We want the biaxial strain in the (001) plane that brings the mean nearest-neighbour distance of Si2GeSn (Pmm2) to 2.5028 Å, give or take 0.0010 Å. Calculations with rev-vdW-DF2, run in CP2K, are used to find it. We can run at 0, +0.75, +1.5 and +2.25 % and at no other settings.

A first calculation at 0 % comes out at 2.4773 Å. Because stretching a crystal usually moves its atoms apart, and the current value is too low, +0.75 % is the setting to try next. It gives 2.4859 Å. On a straight line through the last two results, the target would lie at about +2.22 %. The nearest setting to hand is +2.25 %. It gives 2.5028 Å. That is within the tolerance of the target, so the search stops here after three runs.